Biaxial strain in the (111) plane as a control of the volume per atom in Hf3GeO8 (P-43m)

We determine the biaxial strain in the (111) plane at which the volume per atom of Hf3GeO8 (P-43m) reaches 10.890 Å³, within 0.020 Å³, using PBE calculations in VASP. Calculations are available only at -2, -1, 0, +1 and +2 %.

Starting at 0 %, we obtain 10.799 Å³. The value so far is too low. Since stretching a crystal usually gives it more volume, the next run used +2 %, which gave 10.997 Å³. A straight line through the two most recent points meets the target near +0.9 %. The run at +1 %, the nearest possible setting, yields 10.900 Å³. With this, the search for 10.890 Å³ is complete after three runs.

The following table summarizes all runs in the order in which they were carried out.

```
strain (%)  volume per atom (Å³)
0                         10.799
2                         10.997
1                         10.900
```